The question here is the biaxial strain in the (010) plane at which the mean nearest-neighbour distance of TaNb3As2P2 (Cm) comes to 2.589 Å, within 0.001 Å. It is answered by calculations with PET-OMat-S in UPET. Calculations can be done at 0, +0.75, +1.5 and +2.25 % and at no other setting.

A first calculation at 0 % yields 2.572 Å. It is known that stretching a crystal usually moves its atoms apart. With the current value too low, the search continues at +0.75 %, which yields 2.577 Å. The last two runs, joined by a straight line, point to about +2.55 %. At +2.25 %, the nearest setting available, the result is 2.589 Å. With this value the target of 2.589 Å is met, and no further run is needed.